We now ask which of 10 crystals of three elements has a formation energy of -0.22 eV/atom, within 0.03 eV/atom, calculating the formation energy for one candidate at a time with PBE in VASP. We already know the mean atomic mass of all the candidates, and it is given in the following table.

```
candidate	structure	mean atomic mass (u)
Mg3Cu3Sb4	P-43m	75.1
SiSnPb4	P3m1	162.6
ScVC2	R-3m	30.0
Ni3Au2Sn2	C2/m	115.3
MnGa2Ni9	P4/mmm	60.2
Zn3AlGa4	Imm2	62.8
RuWMo2	Heusler	119.2
ScIn2Ni2	P4/nmm	78.4
LaSO	Cmce	62.3
MnGeS3	R3c	44.7
```

Our choice is guided by earlier results for crystals of three elements, in which a higher mean atomic mass mostly went along with a higher formation energy.

Our first choice is Zn3AlGa4, for which we obtain 0.05 eV/atom. This is too high, so a crystal with a lower mean atomic mass is chosen next: MnGeS3, with a mean atomic mass of 44.7 u. It gives -0.32 eV/atom. The straight line through the two most recent results reaches the target at a mean atomic mass of about 49.6 u. Choosing the nearest remaining crystal, MnGa2Ni9 with 60.2 u, we find -0.23 eV/atom. With this result inside the tolerance, we have found the crystal we were looking for.